Choice of the share of Sn replaced by Fe for a wanted lattice parameter a in Sn (diamond)

The lattice parameter a of Sn (diamond) is to be brought to 6.4760 Å, within 0.0100 Å. The required share of Sn replaced by Fe is found by runs with r2SCAN, done in the unnamed plane-wave code. Only the settings 0, 3.12, 6.25 and 12.5 % are available for runs.

A first run at 0 % gives 6.5664 Å. Too high a value was returned by the first run. That run had been made at an extreme setting. For this reason the remaining candidates all lie on one side, and 3.12 % is taken next. The result is 6.5325 Å. The last two runs are joined by a straight line. It meets the target at about 8.3 %. At 6.25 %, the nearest setting, 6.5014 Å is found. The last change helped, but not enough. So the search goes further, to 12.5 %. There, 6.4393 Å is found. Between 6.25 % and 12.5 %, no further settings are available. The target of 6.4760 Å falls between their results, but neither is within the tolerance. The closer value, 6.5014 Å, is given by 6.25 %. By a straight line between the two results, the target would be reached at about 8.8 %.

The table below lists each run from the text above. The order is that in which the runs were made.

| share replaced (%) | a (Å) |
|---|---|
| 0 | 6.5664 |
| 3.12 | 6.5325 |
| 6.25 | 6.5014 |
| 12.5 | 6.4393 |